On the pressure required for a given lattice parameter c of Co2Ge (P6_3/mmc)

The aim is to find the pressure at which the lattice parameter c of Co2Ge (P6_3/mmc) equals 4.862 Å, within a tolerance of 0.007 Å. The calculations use r2SCAN in VASP. The set of settings at which calculations were possible is limited to 0, 5, 10 and 20 GPa.

The search begins at 0 GPa, where the value obtained is 4.942 Å. Given that the present result is too high, and given that pressure usually shortens the lattice parameters, the appropriate next setting is 5 GPa. It gives 4.901 Å. A straight line through the last two results reaches the target at about 9.8 GPa. The nearest available setting is 10 GPa, which gives 4.864 Å. With 4.864 Å at 10 GPa, the target of 4.862 Å is reached within the tolerance after three runs in total.

For reference, the table below lists every run discussed so far, arranged in the order of execution.

```
pressure (GPa)  c (Å)
0               4.942
5               4.901
10              4.864
```